**Progress on screening crystals of four elements by effective hole mass**

We have 11 crystals of four elements and want one whose effective hole mass is 2.659 mₑ, give or take 0.200 mₑ. The effective hole mass is calculated with RPBE in Quantum ESPRESSO 7.5, one candidate at a time. For the geometry, we relied on structures relaxed earlier with PBEsol.

The table below collects the band gap of each candidate, taken from earlier calculations.

| candidate | structure | band gap (eV) |
|---|---|---|
| YV2BiO8 | I-4 | 2.5 |
| Zn3HgSeS3 | P3m1 | 1.0 |
| K3Mo2IO7 | P6_3/mmc | 2.9 |
| Al2Ga2InP5 | R3m | 1.4 |
| MgAlInO4 | R3m | 2.8 |
| K3Mo2BrO7 | P6_3/mmc | 3.2 |
| ZrTiGe2O6 | I4mm | 1.7 |
| ScAlBi2O6 | R3m | 2.7 |
| Li2TaNbO6 | R-3 | 3.0 |
| TiHgB2O6 | R-3 | 2.2 |
| Cs2LiBiBr6 | Fm-3m | 3.0 |

For crystals of four elements, past results suggest that a larger effective hole mass usually comes with a larger band gap. We pick candidates with that in mind. We began with YV2BiO8, whose effective hole mass comes out at 1.550 mₑ. The result is below the target, so the next pick has a larger band gap. That is MgAlInO4, with 2.8 eV, and it gives 2.620 mₑ. This is the one we were looking for, found after two runs.